The search ran over 9 films that contain nickel, looking for a density of states near the Fermi level of 1.25 states/eV per atom within 0.04 states/eV per atom. Candidates were calculated one after another with PBE in VASP 6.6.1.

From earlier calculations we already had the mean nearest-neighbour distance of each candidate, listed below.

| candidate | crystal structure | film | mean nearest-neighbour distance (Å) |
|---|---|---|---|
| NiPtRu2(110) | P4mm | 3.8 Å | 2.47 |
| NiCu2Pt(010) | C2/m | 4.0 Å | 2.50 |
| CoNiPt(001) | P2/m | 6.4 Å | 2.53 |
| Ni2PtSi6(11-20) | P-3m1 | 5.9 Å | 2.34 |
| NiPtSi(110) | I-4m2 | 5.9 Å | 2.36 |
| Ni2PI(100) | Pmn2_1 | 3.5 Å | 2.17 |
| AlNiCu(010) | Imm2 | 6.6 Å | 2.46 |
| VCo2NiSi2(100) | Pmn2_1 | 5.4 Å | 2.28 |
| FeNi2Pt(110) | Pmmm | 8.5 Å | 2.51 |

For films that contain nickel, earlier results suggested that when the mean nearest-neighbour distance was larger, the density of states near the Fermi level was mostly higher too. That steered the choice.

1. Our first calculation was for Ni2PI(100) and gave a density of states near the Fermi level of 0.62 states/eV per atom.
2. With the result below the target, we chose Ni2PtSi6(11-20), which had a larger mean nearest-neighbour distance at 2.34 Å, and got 0.52 states/eV per atom.
3. Ni2PtSi6(11-20) broke the rule of thumb and moved away from the target, so more than mean nearest-neighbour distance was at play. The search went on. Since the result was below the target, we moved to a larger mean nearest-neighbour distance and took CoNiPt(001) (2.53 Å), which gave 1.27 states/eV per atom.

So this crystal was the one, and the search ended.